The aim here is to find the biaxial strain in the (110) plane at which Si3Sn (P-4m2) attains a maximum zone-centre phonon frequency without LO shift of 415.56 cm⁻¹, to within 1.00 cm⁻¹. The answer comes from calculations with SevenNet-0, run in SevenNet 0.13.0. Within this study, a crystal can be computed at -1, 0, +1 and +2 % only.

The first run, at +2 %, gives 407.44 cm⁻¹.

With the extreme setting of the first run giving too low a result, every remaining candidate lay on a single side of it. Of these, +1 % was tried next, and the calculation returned 409.98 cm⁻¹.

The two latest results, joined by a straight line, suggest about −1.2 %. At −1 %, the closest available value, the calculation gives 418.82 cm⁻¹.

Drawing a straight line through the last two points places the target near −0.3 %. The run is made at 0 %, the nearest possible setting, and returns 413.09 cm⁻¹.

No setting met the target. The results at −1 % and 0 %, which are neighbouring settings, bracket 415.56 cm⁻¹, yet neither lies within the tolerance. The closer of the two is 0 %, at 413.09 cm⁻¹, and a straight-line interpolation between them reaches the target near −0.4 %.